What pressure brings the density of InCuI4 (C2/m) to 6.5 g/cm³? We accept anything within 0.1 g/cm³ and find it with rev-vdW-DF2 calculations in Quantum ESPRESSO 7.5. Keep in mind that runs are possible only at 0, 2, 4 and 8 GPa, and at no other setting.

First we try 0 GPa. The result is 5.7 g/cm³.

The result is too low. It helps to recall that pressure raises the density. Following that, we try 4 GPa, which gives 6.5 g/cm³. This is close enough to 6.5 g/cm³, and we can stop after two runs.